Which pressure gives K2CuPbCl6 (Fm-3m) the density we want?

Using PBEsol in VASP 6.6.1, I look for the pressure at which the density of K2CuPbCl6 (Fm-3m) equals 3.48 g/cm³, within 0.01 g/cm³. For this exercise, runs are possible at 0, 0.5, 1 and 1.5 GPa only.

Starting at 0.5 GPa, I obtain 3.53 g/cm³. The current result is too high. I use the fact that pressure raises the density to choose the side, and run 0 GPa. The result is 3.48 g/cm³. This meets the target of 3.48 g/cm³ within the tolerance, and the search stops.